A search among crystals of the Cu3Au type for a given minimum optical phonon frequency

This search looks among 11 crystals of the Cu3Au type for one with a minimum optical phonon frequency of 121 cm⁻¹, within 5 cm⁻¹. Candidates are calculated one by one with PBEsol in Quantum ESPRESSO 7.5. Earlier calculations give the mean nearest-neighbour distance of each candidate. The table lists these values.

```json
[
  {"candidate": "TiIr3", "mean nearest-neighbour distance (Å)": 2.7104},
  {"candidate": "AuSn3", "mean nearest-neighbour distance (Å)": 3.2192},
  {"candidate": "Ag3Bi", "mean nearest-neighbour distance (Å)": 3.0283},
  {"candidate": "CaPb3", "mean nearest-neighbour distance (Å)": 3.4410},
  {"candidate": "Al3Co", "mean nearest-neighbour distance (Å)": 2.6593},
  {"candidate": "Zn3In", "mean nearest-neighbour distance (Å)": 2.8736},
  {"candidate": "VRh3", "mean nearest-neighbour distance (Å)": 2.6564},
  {"candidate": "YPt3", "mean nearest-neighbour distance (Å)": 2.8714},
  {"candidate": "MnAl3", "mean nearest-neighbour distance (Å)": 2.6975},
  {"candidate": "Au3Pb", "mean nearest-neighbour distance (Å)": 3.0210},
  {"candidate": "AuHg3", "mean nearest-neighbour distance (Å)": 3.0732}
]
```

Earlier results for crystals of the Cu3Au type show a trend. Those with a larger mean nearest-neighbour distance mostly have a lower minimum optical phonon frequency. We use this to guide the choice. For Al3Co, the first candidate, the calculated minimum optical phonon frequency is 152 cm⁻¹. Too high. A crystal with a larger mean nearest-neighbour distance is next. YPt3 has 2.8714 Å and gives 124 cm⁻¹. This crystal meets the target. The search took two runs.